Out of 11 crystals that contain aluminium, I looked for one with a formation energy of -0.1996 eV/atom, within 0.0300 eV/atom. Each candidate was calculated in turn using SevenNet-l3i5 in SevenNet.

The following table shows the mean nearest-neighbour distance of each candidate, which was obtained in earlier calculations.

\begin{tabular}{lrr}
\hline
candidate & structure & mean nearest-neighbour distance (Å) \\
\hline
Al8Sb3AsP4 & R3m & 2.4553 \\
Al2Ga2InAs5 & Cm & 2.5048 \\
Al3Ga2Sb2P3 & R3m & 2.4409 \\
AlGa2In2P5 & Cm & 2.4168 \\
Al3InPN3 & Pm & 1.9787 \\
AlBN2 & P3m1 & 1.6589 \\
ScAlGa2N4 & P-42m & 1.9583 \\
AlGaIn4As4P2 & P1 & 2.4884 \\
Sc3AlN4 & C2/m & 2.1697 \\
Ti3Ta3Al2C4 & P3m1 & 2.2695 \\
Al5Cu & P4/mmm & 2.7318 \\
\hline
\end{tabular}

Among crystals that contain aluminium, previous results show that the formation energy is mostly higher where the mean nearest-neighbour distance is larger, so the choice was guided by the mean nearest-neighbour distance.

The first candidate is Sc3AlN4, and its formation energy comes out as -1.6973 eV/atom.

The result falls short of the target, so Al5Cu was chosen for its larger mean nearest-neighbour distance (2.7318 Å). It gives -0.0645 eV/atom.

Since the result is too high, I moved to Al2Ga2InAs5, whose mean nearest-neighbour distance is smaller at 2.5048 Å, and this gives -0.3827 eV/atom.

The closest result obtained was -0.0645 eV/atom, for Al5Cu. According to the trend in the results and the guiding rule, a mean nearest-neighbour distance between 2.5048 Å and 2.7318 Å would be needed, but no candidate left to try had a value in that range, and so the search was brought to an end at this point.